Search over strain along [001] under uniaxial stress for the volume per atom of Ta3NbSe16I2 (F222)

At which strain along [001] under uniaxial stress does the volume per atom of Ta3NbSe16I2 (F222) reach 25.838 Å³, within 0.040 Å³? Calculations with PBEsol in VASP answer this. Runs are available only at -2, -1, 0, +1 and +2 %.

Starting at -1 % gives a value of 25.639 Å³. It is known that stretching a crystal usually gives it more volume. The value so far being too low, 0 % was chosen next and gave 25.818 Å³. This meets the target of 25.838 Å³ within the tolerance, and the search stops after two runs.